Goal: a band gap of 3.250 eV, within 0.040 eV, among 11 crystals that contain tellurium. One candidate per run, calculated with LDA in GPAW 26.7.0. Crystal structures come from a prior relaxation with PBEsol. Each candidate is listed with its known mean atomic mass:

```
candidate      structure  mean atomic mass (u)
AlAgTeS       I2_12_12_1                    74
GaInHgTe4            I-4                   128
Zn2CdHg7Te10          P1                   146
TeSe5                 C2                    87
Ge2BiSb3Te8           Pm                   124
AlCd2CuTe4         I-42m                   103
Bi2Sb2Te3Se3        C2/m                   128
Be2TeSe            P-4m2                    56
Hg2TeS              P3m1                   140
RbInTe2           I4/mcm                   114
Sn2Pb3Te3Se2        Imm2                   140
```

Earlier results for crystals that contain tellurium indicate that those with a higher mean atomic mass mostly have a smaller band gap, and the search uses this.

1. First, TeSe5 is calculated. Its band gap is 0.236 eV.
2. This is too low, so the next candidate has a lower mean atomic mass: Be2TeSe, with 56 u. It gives 3.264 eV.

Be2TeSe meets the target with 3.264 eV.